### Which of the films with (0001) faces meets a target work function

Here the question is which of 12 films with (0001) faces reaches a work function of 4.983 eV, within 0.060 eV. We answer it by calculating one candidate after another with PBE in GPAW 26.7.0.

Previous calculations fix the mean nearest-neighbour distance of every candidate. The table below gathers these results.

| candidate | crystal structure | film | mean nearest-neighbour distance (Å) |
|---|---|---|---|
| Ga3Ni2(0001) | P-3m1 | 4.9 Å | 2.502 |
| Co2Ru(0001) | CdI2 type | 12.5 Å | 2.510 |
| Sc2Hf3Ta3(0001) | – | 10 Å, Ta at the surface | 2.886 |
| Fe2O3(0001) | R-3c | 8.9 Å | 1.888 |
| Pt2Ru3(0001) | – | 11 Å, Pt at the surface | 2.651 |
| CuAu2(0001) | P-3m1 | 13.4 Å | 2.690 |
| Sc(0001) | hcp | 5.2 Å | 3.043 |
| Sn3F(0001) | – | 12 Å, H-capped, F at the surface | 2.401 |
| Ag(0001) | hcp | 7.2 Å | 2.916 |
| Zr(0001) | hcp | 12.9 Å | 3.083 |
| Mg6CdPd(0001) | – | 10 Å, Pd at the surface | 2.919 |
| Co3Cu2(0001) | – | 10 Å, Cu at the surface | 2.478 |

The search draws on a trend among films with (0001) faces: in earlier results, those with a larger mean nearest-neighbour distance mostly show a smaller work function.

We begin with Sc2Hf3Ta3(0001) and obtain 3.792 eV. The result falls short of the target. We turn to a crystal with a smaller mean nearest-neighbour distance, Co3Cu2(0001) with 2.478 Å, and obtain 4.945 eV. The search therefore ends with this crystal, after two runs.